We search 13 crystals of three elements for a transverse speed of sound of 1.64 km/s within 0.10 km/s, running SevenNet-l3i5 in SevenNet 0.13.0 for one candidate after another. The mean nearest-neighbour distance of each candidate is known from earlier calculations:

```
candidate	mean nearest-neighbour distance (Å)
ZrCrN2 (P-3m1)	2.1575
NbSe2F (P4/mmm)	2.3029
WMoN2 (P-3m1)	2.1978
MnCdS2 (P-3m1)	2.6585
Pb3Te2S (P-3m1)	3.1583
FeCoNi2 (Pmmm)	2.4486
LaNiPt4 (Cmmm)	2.7107
AlNi2Cu (P4/mmm)	2.4940
Al4InSb5 (Cm)	2.7117
SiSn3O8 (C2)	1.9076
MoPb3O8 (Immm)	2.0543
AlBP2 (P-4m2)	2.0543
Zr3C2N (I4/mmm)	2.3368
```

In earlier results for crystals of three elements, the transverse speed of sound is mostly lower where the mean nearest-neighbour distance is larger. The search relies on this within these crystals.

The search begins with SiSn3O8, whose transverse speed of sound is 2.81 km/s. Since the value is too high, we choose NbSe2F, whose mean nearest-neighbour distance is larger at 2.3029 Å. The result is 2.32 km/s. The last two results, on a straight line, reach the target at a mean nearest-neighbour distance of about 2.8515 Å. We take Al4InSb5 (2.7117 Å), the nearest remaining, and get 1.91 km/s. That is too high, so a crystal with a larger mean nearest-neighbour distance comes next: Pb3Te2S, with a mean nearest-neighbour distance of 3.1583 Å. It gives 1.64 km/s. It is the crystal that was looked for, found after four runs.